The aim of this part of the work was to locate the biaxial strain in the (0001) plane for which the mean nearest-neighbour distance of Ge2Bi2Te5 (P-3m1) equals 2.960 Å within a tolerance of 0.001 Å. The calculations were carried out with LDA in CP2K 2026.2. Since runs are possible only at -2.4, -1.6, -0.8 and 0 %, the answer is restricted to these values.

An initial calculation at 0 % yields 2.988 Å. It is known that stretching a crystal usually moves its atoms apart. As the current result was too high, this pointed to -0.8 % as the next setting, and the run there gave 2.979 Å.

A straight line through the last two results reaches the target at about -2.49 %. The nearest available setting is -2.4 %, which gives 2.960 Å. The result is thus within the tolerance, and the search concluded after three runs in total.